**Setting the longitudinal speed of sound of Ga2BP3 (Pm) through the share of Ga replaced by Al**

The aim here is to find the share of Ga replaced by Al at which Ga2BP3 (Pm) has a longitudinal speed of sound of 6.22 km/s, within 0.06 km/s, using SevenNet-0+D3(BJ) calculations in SevenNet. No intermediate settings are available, as runs are limited to 0, 25, 50 and 75 %.

The search begins with a run at 50 %. The result is 6.64 km/s. Since the value is too high and one run gives no sense of direction, 0 % is tried next. The result is 5.82 km/s. The last two runs, joined by a straight line, point to about 24 %. Running at the nearest available setting, 25 %, gives 6.20 km/s. With this value inside the tolerance, the workflow finishes.